Finding a target formation energy among crystals that contain boron

Which of 12 crystals that contain boron has a formation energy of -0.605 eV/atom, within 0.100 eV/atom? The formation energy is calculated for one candidate at a time, with PBE+U in VASP.

The table below lists the volume per atom of every candidate, taken from earlier calculations.

| candidate | volume per atom (Å³) |
|---|---|
| EuCrBC (Pmmn) | 13.50 |
| CdFeBO4 (Pnma) | 11.03 |
| EuReBC (Pmmn) | 14.40 |
| Gd2Al2Re3B4 (C2/c) | 14.33 |
| Cr3BTeO9 (P6_3) | 10.34 |
| EuHo2WB7 (Cmcm) | 12.09 |
| Eu2WB2 (P4_2/mnm) | 20.88 |
| Mg3MnB2O8 (Pmc2_1) | 9.72 |
| NaVB2O6 (Pmn2_1) | 13.64 |
| Eu2ZnB6O12 (R-3) | 11.21 |
| Gd3B2O6F3 (C2/c) | 11.92 |
| EuPt4B (P6/mmm) | 16.95 |

The choice is guided by earlier results for crystals that contain boron, which show that those with a larger volume per atom mostly have a higher formation energy.

We begin with Eu2ZnB6O12, which gives -2.883 eV/atom. The result falls short of the target. The next candidate therefore has a larger volume per atom: EuPt4B (16.95 Å³), which gives -0.649 eV/atom. This crystal is therefore the one that was sought, and the search ends here.